**Candidates from crystals that contain titanium for a given formation energy**

Using the unnamed code with PBE, candidates among 16 crystals that contain titanium are calculated one by one until one has a formation energy of -1.61 eV/atom, within 0.10 eV/atom. From previous calculations, the mean nearest-neighbour distance of each candidate is listed below.

```
candidate      structure  mean nearest-neighbour distance (Å)
Ca3TiP2C           P-6m2                                 2.60
Li2TiAl          Heusler                                 2.68
Sr2ZrTiO6           Pmm2                                 2.09
Ti2AlN3           P6_3mc                                 1.95
ZrTiN2              R-3m                                 2.20
Sr3Ti2SnO9        P4/mmm                                 2.14
NaSr2LaTi4O12      P-42m                                 2.09
Ti3Ta3Cu2Ru4       P-3m1                                 2.68
Zr5TiN6            P-3m1                                 2.26
TiSi2CO8              C2                                 1.55
HfTiV2Si8             Cm                                 2.50
Ti3SiGe4           P-43m                                 2.48
TiNi2WSi4           P2/m                                 2.41
TiCo6Si3Sn3         P3m1                                 2.47
Zr3TiO8             Amm2                                 2.01
Ba4ZrHfTi2O12       Amm2                                 2.15
```

Earlier results for crystals that contain titanium show that those with a larger mean nearest-neighbour distance mostly have a higher formation energy. This guides the choice. Beginning with Sr2ZrTiO6 gives -3.18 eV/atom. To bring the value up, TiCo6Si3Sn3 is chosen (mean nearest-neighbour distance 2.47 Å, larger). Result: -0.21 eV/atom. By a straight-line estimate the target lies at a mean nearest-neighbour distance of about 2.29 Å. Next is Zr5TiN6 (2.26 Å), the closest left: -1.71 eV/atom. This is the crystal that was looked for, so the search stops here.